**Adjustment of share of Zr replaced by Sn to meet a mean nearest-neighbour distance specification for Zr3HfO8 (C2/m)**

This memo reports a search for the share of Zr replaced by Sn at which Zr3HfO8 (C2/m) has a mean nearest-neighbour distance of 2.0915 Å, to within 0.0004 Å. All runs use PBE in CP2K. Only the following settings can be checked: 0, 33.3, 66.7 and 100 %.

Run 1 was made at 0 % and gave 2.1003 Å. Too high at the extreme setting means every candidate left lies on one side of it. The next run uses 66.7 % and returns 2.0933 Å. Right direction, but short of the target. Going on to 100 % gives 2.0916 Å. The result meets the target (2.0915 Å) within tolerance. Search complete.